### Which of the crystals of three elements has the wanted shear modulus

The task is to find, among 11 crystals of three elements, one whose shear modulus equals 32 GPa within 2 GPa. Calculations with PBEsol in the unnamed code are done one candidate at a time.

Each candidate's mean nearest-neighbour distance is available from earlier calculations. These values appear in the table that follows.

\begin{tabular}{lrr}
\hline
candidate & structure & mean nearest-neighbour distance (Å) \\
\hline
NbVO4 & Pmn2\_1 & 1.9160 \\
Ga4In3P7 & R3m & 2.3926 \\
Rb2KF3 & C2/c & 2.7159 \\
BeInN & P2\_1/c & 1.8771 \\
AlGa2Sb3 & C222\_1 & 2.6494 \\
B3As2N & Cmc2\_1 & 1.7426 \\
NiAuSn & I4/mmm & 2.6637 \\
Al2TeC & R3m & 2.1418 \\
Zn6Se5S & R3 & 2.3899 \\
Al2SnO5 & Cmcm & 1.8855 \\
NiIrSn4 & P4/mmm & 2.6988 \\
\hline
\end{tabular}

Earlier results suggest a rule that holds for crystals of three elements. Where the mean nearest-neighbour distance is larger, the shear modulus is mostly lower. We follow this rule in choosing candidates. We begin with NiAuSn. The result is 29 GPa. This is too low. The next candidate should have a smaller mean nearest-neighbour distance. We take Ga4In3P7, with a mean nearest-neighbour distance of 2.3926 Å. It gives 41 GPa. A linear estimate from the last two results points to a mean nearest-neighbour distance near 2.5959 Å. The closest candidate left is AlGa2Sb3, with 2.6494 Å. Its value is 31 GPa. With this result the target is met. The search ends here.